**Which of the crystals of space group Pm-3m has the wanted mean nearest-neighbour distance**

The search covers 13 crystals of space group Pm-3m, looking for a mean nearest-neighbour distance of 2.058 Å give or take 0.040 Å. Each candidate is calculated in turn, with MACE-MPA-0 in MACE 0.3.16.

Below are the candidates and their already known mean atomic mass.

| candidate | mean atomic mass (u) |
|---|---|
| MnFe3N | 47.30 |
| Pb4Te3S | 155.46 |
| Cr3AlN | 39.40 |
| Ca3AsN | 41.83 |
| MnZn3O4 | 39.38 |
| MnNi2Sb | 73.52 |
| Hg3PbTe4 | 164.92 |
| Sc3GaO | 44.12 |
| Zn8Ag3Au5 | 114.47 |
| Ti3NbC4 | 35.57 |
| Ti3AuC | 70.52 |
| TiTa3C4 | 79.85 |
| GdB6 | 31.73 |

Earlier results for crystals of space group Pm-3m show that those with a higher mean atomic mass mostly have a larger mean nearest-neighbour distance. This guides the choice here, though the rule is drawn from crystals of space group Pm-3m only.

The first candidate is Zn8Ag3Au5, with a mean nearest-neighbour distance of 2.752 Å.

Since the value is too high, Cr3AlN is chosen for its lower mean atomic mass of 39.40 u. Its result is 2.076 Å.

This is the crystal in question, and the search ends.